This entry tracks a search for the pressure that brings the mean nearest-neighbour distance of LaNi5 (P6/mmm) to 2.485 Å, within 0.004 Å, using SevenNet-l3i5 calculations in SevenNet 0.13.0. Bear in mind that we can only look at 0, 4, 8 and 16 GPa, since those are the settings for which runs can be done here.

The search begins at 0 GPa, which gives 2.522 Å. The value so far is too high. Since pressure usually brings the atoms closer together, the next setting to try is 4 GPa, which gives 2.501 Å.

From the last two runs, a linear estimate places the target at about 7.0 GPa. At 8 GPa, the closest available setting, the result is 2.483 Å. That meets the target within the tolerance, which ends the search after three runs.